### Setting the share of Lu replaced by Y to obtain a given mean nearest-neighbour distance for LuNiSb (half-Heusler)

Calculations with r2SCAN in the unnamed code locate the share of Lu replaced by Y at which the mean nearest-neighbour distance of LuNiSb (half-Heusler) comes to 2.694 Å, accepting a deviation of 0.002 Å. We compute this quantity only at 0, 25, 50, 75 and 100 %.

We start at 25 % and obtain 2.699 Å.

This is too high, and a single run does not show which way to go, so we add a second run at 75 %, which gives 2.721 Å.

The last step goes the wrong way, so we move to 0 %, on the other side, which gives 2.695 Å.

This run satisfies the tolerance and completes the search.